Matching a target volume per atom within crystals that contain nitrogen

Which of these 10 crystals that contain nitrogen has a volume per atom of 16.578 Å³, within 0.300 Å³? I calculate the volume per atom one candidate at a time, with SevenNet-0+D3(BJ) in SevenNet 0.13.0.

Known mean atomic mass for all candidates:

```
candidate	mean atomic mass (u)
GaAlN2 (R3m)	31.2
Si3GeN4O2 (P1)	24.5
GaAlN2 (P-4m2)	31.2
BN (wurtzite)	12.4
Hf4SN4O (Cm)	81.8
SrSnN2 (P4/nmm)	58.6
Be2SiSnN4 (Aem2)	27.6
ZrRuN2 (R-3m)	55.1
Y2InN3 (Immm)	55.8
AlN (wurtzite)	20.5
```

Among crystals that contain nitrogen, a higher mean atomic mass has mostly gone with a larger volume per atom in earlier results. This guides my choice.

I start with Be2SiSnN4. Its volume per atom comes out at 9.536 Å³.

Below target. The next choice is SrSnN2, with a higher mean atomic mass of 58.6 u, giving 16.677 Å³.

So this is the one, and I stop here.